Among 9 crystals that contain zirconium, a crystal with a density of 5.798 g/cm³ (tolerance 0.300 g/cm³) is sought. Each candidate is calculated separately with r2SCAN in GPAW. Each candidate is listed with its mean atomic mass, which does not need to be calculated.

```
candidate	structure	mean atomic mass (u)
ZrHf2MoN4	P4mm	75.0
ZrNbF6	Fm-3m	37.3
KLaZrHfO6	I-4	54.4
Ba2ZrHfO6	Fm-3m	64.0
ZrAg	P4/nmm	99.5
ZrTi3Pd4Sn4	P-43m	94.6
Zr3HfC4	Pm-3m	62.5
Cs2ZrZn3F12	R-3m	43.4
ZrHf2C3	P2_1/m	80.7
```

Selection rule, valid for crystals that contain zirconium: a higher mean atomic mass mostly indicates a higher density, according to earlier results.

Run 1, ZrHf2MoN4: 10.887 g/cm³.

Since the value exceeds the target, the search moves to a lower mean atomic mass. Cs2ZrZn3F12, at 43.4 u, gives 4.252 g/cm³.

A straight line through the last two results puts the target at a mean atomic mass of about 50.8 u. Of the remaining candidates, KLaZrHfO6 (54.4 u) comes nearest. It gives 6.571 g/cm³.

The search ends here without a candidate. According to the rule that guided it and the values computed so far, the wanted crystal would have a mean atomic mass from 43.4 u to 54.4 u, and none of the candidates not yet computed lies in that interval. Of the crystals computed, KLaZrHfO6 came closest, at 6.571 g/cm³.